Which of 13 crystals that contain zirconium has a volume per atom of 15.25 Å³, within 0.30 Å³? Candidates are run in turn with PBE in CP2K 2026.2. For guidance, the mean atomic mass of each candidate is known and tabulated here.

```json
[
  {"candidate": "Zr2Pb3S7 (I4/mmm)", "mean atomic mass (u)": 85.7},
  {"candidate": "ZrTiN2 (Pmmn)", "mean atomic mass (u)": 41.8},
  {"candidate": "ZrHf2TiO8 (I-4)", "mean atomic mass (u)": 52.0},
  {"candidate": "Zr2TiO6 (I4/mmm)", "mean atomic mass (u)": 36.3},
  {"candidate": "ZrTiVSi3 (Amm2)", "mean atomic mass (u)": 45.7},
  {"candidate": "ZrTi2Pb3O9 (P4/mmm)", "mean atomic mass (u)": 63.5},
  {"candidate": "ZrAlIn2BO6 (R3m)", "mean atomic mass (u)": 41.3},
  {"candidate": "ZrNbGe2 (Immm)", "mean atomic mass (u)": 82.3},
  {"candidate": "Zr4Nb2C3N3 (Pm)", "mean atomic mass (u)": 52.4},
  {"candidate": "Zr2Pb3O7 (I4/mmm)", "mean atomic mass (u)": 76.3},
  {"candidate": "ZrSn3O8 (P2)", "mean atomic mass (u)": 47.9},
  {"candidate": "ZrTiSi2 (P-6m2)", "mean atomic mass (u)": 48.8},
  {"candidate": "Zr4Ti3TaSi8 (Pm)", "mean atomic mass (u)": 57.1}
]
```

In earlier results for crystals that contain zirconium, mean atomic masses and volumes per atom mostly moved in the same direction: a higher mean atomic mass, a larger volume per atom. This trend guides the selection here.

Starting with ZrTi2Pb3O9, the calculated volume per atom is 13.28 Å³.

The result is too low. Zr2Pb3O7, with a higher mean atomic mass (76.3 u), follows and gives 15.49 Å³.

This crystal meets the target, and no further candidates need to be checked.